### The mean nearest-neighbour distance of Ce2SiSnO8 (I-4m2) as a function of the biaxial strain in the (110) plane

The question is this. At which biaxial strain in the (110) plane does the mean nearest-neighbour distance of Ce2SiSnO8 (I-4m2) reach 1.8917 Å, within 0.0006 Å? Calculations with PBE in VASP will answer it. The choice of setting is limited. A run can be made at -2, -1, 0, +1 and +2 % only.

The search starts at 0 %, which gives 1.8907 Å.

The current value is too low. We recall that stretching a crystal usually moves its atoms apart. This points to +1 % as the next setting, and the calculation gives 1.8935 Å.

The target of 1.8917 Å falls between the results of 0 % and +1 %, which are adjacent settings. Both miss the tolerance. We therefore report 0 % as the closest, with 1.8907 Å. A linear estimate gives about +0.4 % for the target.